### Screening crystals that contain magnesium for a crystal with a given minimum direct gap

Using PBE0 in VASP 6.6.1, we compute the minimum direct gap of 13 crystals that contain magnesium one by one until a candidate reaches 6.0 eV within 0.1 eV. Before computing these values, we optimize the structures with LDA.

The candidates and their known mean atomic mass are as follows.

\begin{tabular}{lr}
\hline
candidate & mean atomic mass (u) \\
\hline
NaMgP (P6\_3mc) & 26.1 \\
Mg3Zn5O8 (Pm) & 33.0 \\
Mg3TeS2 (P3m1) & 44.1 \\
Mg2TiO4 (P4\_122) & 22.9 \\
Mg2SiGeN4 (Pc) & 25.7 \\
MgTe (zinc blende) & 76.0 \\
MgZnTe2 (R3m) & 86.2 \\
Mg2SeS (P3m1) & 39.9 \\
MgZn2S3 (P3m1) & 41.9 \\
Mg3ZnO4 (P4/mmm) & 25.3 \\
Na2Mg3Te4 (P-43m) & 69.9 \\
Mg3ZnO4 (R-3m) & 25.3 \\
Mg3ZnO4 (Pm-3m) & 25.3 \\
\hline
\end{tabular}

The choice of candidates follows a trend seen in earlier results for crystals that contain magnesium. In these, a higher mean atomic mass usually comes with a smaller minimum direct gap.

For Mg3TeS2, the first candidate, the calculation gives 2.9 eV. The result lies below the target, which points to Mg2TiO4 with its lower mean atomic mass of 22.9 u. It yields 6.0 eV. This crystal fulfils the criterion, which concludes the search.